At which share of Ba replaced by Ca does the density of Ba2PdO3 (Immm) come to 5.715 g/cm³, within 0.090 g/cm³? We answer this with MACE-MPA-0 calculations in MACE. Runs are available at 0, 25, 50, 75 and 100 % and at no other setting.

At 0 %, the first calculation yields 6.535 g/cm³. With the first run at an end setting already too high, the search continues in the one direction left open. It tries 50 % and obtains 5.706 g/cm³. The result lies within the tolerance, which ends the search after two runs. Interpolating between the runs, we expect exactly 5.715 g/cm³ at about 49.5 %.